The question here is which of the 14 point defects in crystals that contain nickel comes to a substitution energy of 2.040 eV, to within 0.100 eV. Calculations are done one candidate at a time, with PBEsol in VASP. The table below lists the change in volume per atom of each candidate, taken from earlier calculations.

| candidate | crystal structure | defect | change in volume (%) |
|---|---|---|---|
| CoNiSi4 | P4/nmm | Ge-doped, cell of 48 atoms | 0.482 |
| CaNi2 | cubic Laves | Hf-doped, cell of 24 atoms | -1.360 |
| Co2NiSi6 | P-3m1 | Ga-doped, cell of 36 atoms | 0.712 |
| NiRuSi2 | P4/mmm | Ir-doped, cell of 32 atoms | 0.386 |
| Al4NiRu | R-3m | Co-doped, cell of 24 atoms | -1.460 |
| Ni3Sn2S2 | R-3m | Se-doped, cell of 28 atoms | 0.764 |
| ZrNi4Sn | F-43m | Sb-doped, cell of 24 atoms | 0.158 |
| CaMgNi4 | F-43m | Cu-doped, cell of 24 atoms | 0.620 |
| AlNi4As3 | P-6m2 | Sn-doped, cell of 32 atoms | 1.439 |
| Ni3Pb2S2 | R-3m | Cd-doped, cell of 28 atoms | -1.163 |
| NiSi2 | fluorite | Bi-doped, cell of 24 atoms | 5.865 |
| Zr4Ni2N | Fd-3m | Sn-doped, cell of 28 atoms | -0.490 |
| Ni2Ge | P6_3/mmc | Si-doped, cell of 36 atoms | -0.561 |
| MnNi3 | Cu3Au type | Al-doped, cell of 32 atoms | 0.191 |

Earlier work on point defects in crystals that contain nickel suggests that their changes in volume per atom and substitution energies mostly rise together, a larger change in volume per atom going with a higher substitution energy. That guided the selection here.

First candidate: Al-doped MnNi3, -1.478 eV.

The value is below the target, so Bi-doped NiSi2 is chosen for its larger change in volume per atom of 5.865 %. Its result is 2.860 eV.

Too high. Moving to a smaller change in volume per atom, the search takes Sn-doped AlNi4As3, at 1.439 %, which returns 0.456 eV.

The search was closed at this point. Its rule, together with the values found so far, narrows the change in volume per atom of the crystal sought to between 1.439 % and 5.865 %. None of the candidates still untried lies within that range, and the closest result remains Bi-doped NiSi2's, at 2.860 eV.